Matching a target maximum gap near the Fermi level within a set of gallium-doped crystals

The goal is a maximum gap near the Fermi level of 3.15 eV, within 0.10 eV, among 11 gallium-doped crystals. The candidates are calculated one by one with PBE in GPAW. The table below collects the distance to the site's neighbours for every candidate, taken from earlier calculations.

| candidate | crystal structure | defect | mean distance to neighbours (Å) |
|---|---|---|---|
| Zn6SeS5 | P3m1 | Ga-doped, cell of 36 atoms | 2.5046 |
| ZnS | zinc blende | Ga-doped, cell of 32 atoms | 2.4909 |
| Si3GeO8 | Cmmm | Ga-doped, cell of 24 atoms | 1.9622 |
| AlP | zinc blende | Ga-doped, cell of 32 atoms | 2.4043 |
| GeSnC2 | P3m1 | Ga-doped, cell of 32 atoms | 2.1017 |
| Li2AlInS4 | I-4 | Ga-doped, cell of 32 atoms | 2.3316 |
| Si7Ge5 | Cm | Ga-doped, cell of 24 atoms | 2.4311 |
| Si4Ge | R-3m | Ga-doped, cell of 30 atoms | 2.4189 |
| Si3Ge | P-3m1 | Ga-doped, cell of 32 atoms | 2.4237 |
| PbTe | rock salt | Ga-doped, cell of 32 atoms | 3.1588 |
| Si3Sn | R3 | Ga-doped, cell of 24 atoms | 2.5115 |

Among gallium-doped crystals, a larger distance to the site's neighbours has mostly gone together with a smaller maximum gap near the Fermi level in earlier results. We use this to choose the next candidate. The search begins with Ga-doped PbTe, at 0.32 eV. Below target. The next choice is Ga-doped AlP, with a smaller distance to the site's neighbours of 2.4043 Å. Its result is 1.64 eV. Below target. A candidate with a smaller distance to the site's neighbours is taken: Ga-doped GeSnC2, distance to the site's neighbours = 2.1017 Å, giving 1.38 eV. The result for Ga-doped GeSnC2 moved away from the target, against the rule of thumb, so the distance to the site's neighbours is clearly not all that counts. The search continues. Because the result is too low, we choose Ga-doped Si3GeO8 next, whose distance to the site's neighbours of 1.9622 Å is smaller. Its value is 3.14 eV. This is the crystal we were looking for, so the search ends here, after four runs.